This entry searches 11 films with (10-10) faces for a maximum atomic spin moment of 1.94 μB within 0.10 μB. Each candidate is calculated in turn with PBEsol in GPAW. Earlier calculations provide the mean nearest-neighbour distance for all candidates, as shown here.

| candidate | crystal structure | film | mean nearest-neighbour distance (Å) |
|---|---|---|---|
| MnZnSe2(10-10) | P-3m1 | 13.0 Å | 2.61 |
| NiPd(10-10) | – | 9 Å, Ni at the surface | 2.50 |
| MnNiTe2(10-10) | P-3m1 | 13.9 Å | 2.61 |
| CoPd(10-10) | NiAs type | 6.9 Å | 2.51 |
| CrPtSb2(10-10) | P-3m1 | 14.3 Å | 2.70 |
| Co2Cu(10-10) | P-3m1 | 10.7 Å | 2.39 |
| FeCo(10-10) | R-3m | 5.7 Å | 2.39 |
| CrPtSbP(10-10) | – | 7 Å, P at the surface | 2.55 |
| MnBi(10-10) | NiAs type | 3.7 Å | 2.75 |
| NbV3C2(10-10) | – | 10 Å, Nb at the surface | 2.01 |
| CoPdSn2(10-10) | P-3m1 | 3.4 Å | 2.52 |

Among films with (10-10) faces, a larger mean nearest-neighbour distance has mostly gone with a larger maximum atomic spin moment in earlier results. The choice of the next candidate relies on this, within films with (10-10) faces only.

A first calculation for Co2Cu(10-10) yields 1.80 μB.

The result falls short of the target. Next is NiPd(10-10), whose mean nearest-neighbour distance is larger at 2.50 Å, and it gives 0.87 μB.

With NiPd(10-10), the result moved the wrong way despite its mean nearest-neighbour distance. Other factors play a part, and the search goes on. The next candidate, CrPtSb2(10-10), has a larger mean nearest-neighbour distance of 2.70 Å and gives 2.98 μB.

Too high: the search moves to a smaller mean nearest-neighbour distance, choosing CrPtSbP(10-10) (2.55 Å). The result is 2.92 μB.

This is too high, so a crystal with a smaller mean nearest-neighbour distance is next: CoPd(10-10), with 2.51 Å. It gives 1.96 μB.

This crystal is the one sought, and the search ends after five runs.